Which of the crystals that contain germanium has the wanted band gap

The search covers 9 crystals that contain germanium. Goal: a band gap of 0.5 eV, within 0.1 eV. Each candidate is run separately with r2SCAN in the unnamed code. Structures come from an earlier relaxation with PBE.

Already at hand is the mean atomic mass of every candidate:

```
candidate   structure  mean atomic mass (u)
Zr2HfGeO8        Amm2                 46.80
NiRuSiGe           Pm                 65.12
Si5GeC4           I-4                 26.11
Co3RuSiGe          Pm                 63.10
GeBi2Te2S2      I-4m2                115.70
PdPtSiGe           Pm                100.55
Na4SiGeO6          Cm                 24.06
Co3PtSi3Ge         Pm                 66.10
Ag4GeCS6           Cm                 59.04
```

The choice rests on earlier results for crystals that contain germanium. There, the band gap is mostly smaller where the mean atomic mass is higher.

A first run on NiRuSiGe returns a band gap of 0.0 eV.

Too low. A crystal with a lower mean atomic mass comes next: Ag4GeCS6, at 59.04 u. It gives 0.8 eV.

A straight line through the last two results puts the target at a mean atomic mass of about 61.32 u. Closest among those left is Co3RuSiGe (63.10 u), which gives 0.0 eV.

No match was found. Given the rule that guided the search and the values found so far, the mean atomic mass of the wanted crystal should fall between 59.04 u and 63.10 u. Every untried candidate lies outside that range. The nearest value came from Ag4GeCS6, at 0.8 eV.